## Tuning the volume per atom of Cu2Se (Pn-3m) by varying the pressure

Here it is shown how the pressure can be found at which the volume per atom of Cu2Se (Pn-3m) equals 21.560 Å³ to within 0.060 Å³. Each run is a calculation with PBEsol+D3 in SIESTA. It should be kept in mind that runs are possible at 0, 1.5, 3 and 4.5 GPa and at no other settings.

At 1.5 GPa, the first run gives 21.958 Å³. So far the result is too high. It is known that pressure lowers the volume per atom. Accordingly, 4.5 GPa is tried next, and 21.162 Å³ is obtained. A straight line through the last two runs reaches the target at about 3.0 GPa. The nearest setting available is 3 GPa, where 21.553 Å³ is obtained. This is within the tolerance, so the search is complete.